### MgSnN2 (P3m1): finding the biaxial strain in the (0001) plane that gives the wanted band gap

At which biaxial strain in the (0001) plane does the band gap of MgSnN2 (P3m1) come to 0.52 eV, within 0.01 eV? We run HSE03 calculations in VASP to find out. These calculations start from structures that we relax beforehand with PBE. We restrict the search to -3, -2, -1 and 0 %, since the setup allows runs at these settings only.

At 0 %, the first calculation yields 0.43 eV. At the outermost setting the first run gives a value that is too low. The remaining candidates all lie on one side, and the next run, with -1 %, gives 0.51 eV. This lies within the tolerance, and the search closes after two runs.